## Matching a required volume per atom within crystals that contain selenium

Which of 12 crystals that contain selenium has a volume per atom of 35.5 Å³, within 0.3 Å³? The volume per atom is calculated with PBE in VASP 6.6.1, one candidate at a time.

The mean atomic mass of each candidate is already known and is listed below.

| candidate | structure | mean atomic mass (u) |
|---|---|---|
| Ag2As2Te2SeS3 | Cm | 80 |
| Sr2TiTaSe6 | P4/mmm | 88 |
| Cd2Hg3Te4Se | Cm | 142 |
| Cd2PbSe2S | P-3m1 | 104 |
| Zn5PbTe5Se | P3m1 | 104 |
| Sn2TeSe | P-6m2 | 111 |
| MgFeSe2 | Cm | 60 |
| NaSbSe2 | P2/c | 76 |
| LiCrSeS | R3m | 42 |
| Hg2Sn2TeSeS2 | Pmm2 | 114 |
| NbAg3Se4 | P-43m | 92 |
| In2CdSe4 | Ama2 | 94 |

The choice is guided by earlier results for crystals that contain selenium, in which the volume per atom is mostly larger where the mean atomic mass is higher. The first candidate is Ag2As2Te2SeS3, and its volume per atom comes out as 29.2 Å³. Too low a value calls for a higher mean atomic mass, and Hg2Sn2TeSeS2, with 114 u, is calculated next, yielding 26.3 Å³. With Hg2Sn2TeSeS2, the distance to the target increases, so the mean atomic mass cannot be the only relevant quantity. The search is carried on. Since the result is too low, a higher mean atomic mass is required. The candidate Cd2Hg3Te4Se (142 u) gives 35.3 Å³. This is the crystal that was sought, and the search ends after three runs.